**Screening crystals that contain phosphorus by elastic constant C12**

The search covers 10 crystals that contain phosphorus, looking for an elastic constant C12 of 42.2 GPa give or take 1.0 GPa. Each candidate is calculated in turn, with PET-MAD-S 1.6 in UPET. The table lists the mean nearest-neighbour distance for each candidate, taken from earlier calculations.

```
candidate,mean nearest-neighbour distance (Å)
K4PCl (P-6m2),3.1862
Ga2In2Sb3P (R3m),2.6340
AlGa2SbP2 (P3m1),2.4081
GaAlP2 (R3m),2.3650
MgHg2AsP (P3m1),2.7048
AlP (NiAs type),2.5218
Ga2In2SbP3 (R3m),2.4757
BaSn2AsP (P4mm),2.8302
Al3Ga2As3P2 (R3m),2.4051
GaInBiP (P3m1),2.6012
```

For crystals that contain phosphorus, earlier results link a larger mean nearest-neighbour distance with a lower elastic constant C12 in most cases. That trend steers the choice of candidate.

AlGa2SbP2 is calculated first and gives 39.4 GPa. Too low. The next candidate should have a smaller mean nearest-neighbour distance, so GaAlP2 (2.3650 Å) is tried. It gives 47.2 GPa. That is too high, so next comes a crystal with a larger mean nearest-neighbour distance: Al3Ga2As3P2, at 2.4051 Å. It gives 42.5 GPa. This crystal is the one sought. The search is complete after three runs.